**A screen of crystals that contain lanthanum by formation energy**

The task is to find, among 12 crystals that contain lanthanum, one with a formation energy of -1.502 eV/atom, to within 0.100 eV/atom. Each candidate is calculated separately with LDA in VASP. For each candidate, the mean nearest-neighbour distance is already known from previous calculations:

| candidate | mean nearest-neighbour distance (Å) |
|---|---|
| LaZn5 (P6/mmm) | 2.659 |
| LaNiSi (I4_1md) | 2.546 |
| LaAl2BiO6 (R32) | 1.993 |
| LaNbSiGeO8 (I-4m2) | 1.777 |
| LaYTi2O6 (P-3m1) | 2.015 |
| LaFeAsO (P4/nmm) | 2.309 |
| LaPO4 (Cmcm) | 1.748 |
| LaAlO3 (R-3c) | 2.002 |
| La2YAlO6 (R-3) | 2.028 |
| La2YScO6 (Cm) | 2.183 |
| LaY3 (Cu3Au type) | 3.504 |
| LaNbPb2O6 (Pmm2) | 2.068 |

Within crystals that contain lanthanum, the formation energy has mostly been higher where the mean nearest-neighbour distance is larger, according to earlier results. This rule, limited to crystals that contain lanthanum, steers the choice of candidates.

For LaYTi2O6, the first candidate, the calculated formation energy is -3.526 eV/atom.

The result falls short, and the next choice is LaZn5, whose mean nearest-neighbour distance of 2.659 Å is larger. It yields -0.311 eV/atom.

A linear estimate through the last two results gives a mean nearest-neighbour distance of about 2.420 Å. Next is LaFeAsO, with 2.309 Å, the closest among the remaining candidates. The result is -2.045 eV/atom.

The last two points, on a straight line, reach the target at a mean nearest-neighbour distance near 2.419 Å. The nearest candidate still untried is LaNiSi (2.546 Å), which gives -0.733 eV/atom.

After four runs, the search ends without a match. The results so far and the rule that guided the search place the wanted crystal at a mean nearest-neighbour distance between 2.309 Å and 2.546 Å, yet none of the untried candidates falls in that range. The closest result was that of LaFeAsO, at -2.045 eV/atom.